At which share of Se replaced by S does the density of Ge2SnTe2Se (P3m1) come to 5.781 g/cm³, within 0.010 g/cm³? This was determined from PET-MAD-S 1.6 calculations in UPET 0.3.1. Only the settings 0, 25, 50, 75 and 100 % are accessible in the present set of runs.

Starting from 50 %, we obtain 5.706 g/cm³. This is too low. Since one run does not show which direction to take, a second run was made at 75 %, giving 5.635 g/cm³. At 25 %, the setting closest to the linear estimate of 24 %, the result is 5.779 g/cm³. No further settings were tried, as this value falls within the tolerance. The search thus required three runs.